This section searches 12 crystals that contain silicon for one with a maximum zone-centre phonon frequency without LO shift of 231.84 cm⁻¹. A deviation of 20.00 cm⁻¹ is allowed. Each candidate is calculated separately with optB88-vdW in CP2K.

The next table shows one value per candidate. It is the mean nearest-neighbour distance, taken from earlier calculations.

<table>
<tr><th>candidate</th><th>mean nearest-neighbour distance (Å)</th></tr>
<tr><td>SiSe2 (CdI2 type)</td><td>2.506</td></tr>
<tr><td>HfSiS (P4/nmm)</td><td>2.608</td></tr>
<tr><td>Si11Ge (Pmm2)</td><td>2.368</td></tr>
<tr><td>TaSi (rock salt)</td><td>2.580</td></tr>
<tr><td>La2AlSi (Amm2)</td><td>2.905</td></tr>
<tr><td>RuSi2 (fluorite)</td><td>2.474</td></tr>
<tr><td>SrCaSi (Pnma)</td><td>3.100</td></tr>
<tr><td>W2MoSi6 (C222)</td><td>2.578</td></tr>
<tr><td>HfSi (Cmmm)</td><td>2.707</td></tr>
<tr><td>SiGeO4 (Cmmm)</td><td>1.824</td></tr>
<tr><td>SiSn (zinc blende)</td><td>2.641</td></tr>
<tr><td>PtSiSnC (R3m)</td><td>2.125</td></tr>
</table>

We use a trend to guide the search. For crystals that contain silicon, earlier results link a larger mean nearest-neighbour distance to a lower maximum zone-centre phonon frequency without LO shift in most cases.

The search begins with La2AlSi. Its maximum zone-centre phonon frequency without LO shift is 312.34 cm⁻¹.

The last result is above the target. So I looked for a larger mean nearest-neighbour distance. SrCaSi has a mean nearest-neighbour distance of 3.100 Å and gives 239.01 cm⁻¹.

The result lies within the tolerance. This crystal is the answer, found after two runs.